For InP (zinc blende), we look for the share of P replaced by As that gives a density of 5.55 g/cm³ within 0.04 g/cm³, using LDA calculations in VASP. We restrict the calculations to the settings 0, 25, 50, 75 and 100 %, since the setup admits no others.

The first run, at 0 %, gives 4.88 g/cm³. The first run uses the outermost setting and returns a value that is too low, so every remaining candidate lies on one side of it. The next run uses 25 % and gives 5.12 g/cm³. A linear estimate from the last two runs places the target near 70 %. We run at 75 %, the closest setting available, and obtain 5.54 g/cm³. That meets the tolerance, so no further run is needed.